This section looks for the share of Hf replaced by Zr at which the lattice parameter a of HfWN2 (P-6) is 5.228 Å, within 0.002 Å. All runs use PBEsol in VASP. Calculations can be carried out only at the following settings: 0, 33.3, 66.7 and 100 %.

The first run, at 0 %, gives 5.207 Å. Because the opening run used the extreme setting and fell short of the target, the remaining options all lie on one side of it. Next in line is 33.3 %, with a result of 5.219 Å. Using a straight line through the last two runs, the estimate is about 58 %. The nearest setting, 66.7 %, yields 5.228 Å. The search is complete, since this value is within the tolerance.

For reference, the complete set of runs is collected here in the order they were made.

```
share replaced (%),a (Å)
0,5.207
33.3,5.219
66.7,5.228
```